This search looks for the share of P replaced by As at which CaAgP (P-62m) has a volume per atom of 20.652 Å³, within 0.100 Å³. Each run uses r2SCAN in VASP 6.6.1. Runs are available only at 0, 33.3, 66.7 and 100 %.

The first run, at 0 %, gives 19.948 Å³. The starting setting was the most extreme one available. Its value fell short of the target. Settings on the far side do not exist, so the search moved the other way. With 66.7 %, the value is 20.929 Å³. The last two runs, joined by a straight line, point to about 48 %. The next run is at 33.3 %, the nearest setting. It gives 20.441 Å³. No setting meets the target of 20.652 Å³. The two neighbouring settings 33.3 % and 66.7 % give results on either side of it. Both miss the tolerance. The best available setting is 33.3 %, which gives 20.441 Å³. Linear interpolation puts the target near 48 %.